Adjusting biaxial strain in the (001) plane to reach a target band gap in Zr2HfTiO8 (I-42m)

This entry records a search for the biaxial strain in the (001) plane at which Zr2HfTiO8 (I-42m) has a band gap of 5.34 eV, to within 0.01 eV. All runs use B3LYP in VASP 6.6.1. The structures used here are those obtained from a relaxation with r2SCAN. It should be recorded that runs were possible at 0, +0.75, +1.5 and +2.25 % and at no other settings.

The initial run at 0 % returned 5.39 eV. Because the first run was made at the extreme setting and its result was too high, the search can proceed in one direction only. The run at +0.75 % followed and gave 5.34 eV. The result agrees with the target of 5.34 eV within the tolerance, so no further runs are needed. The search took two runs.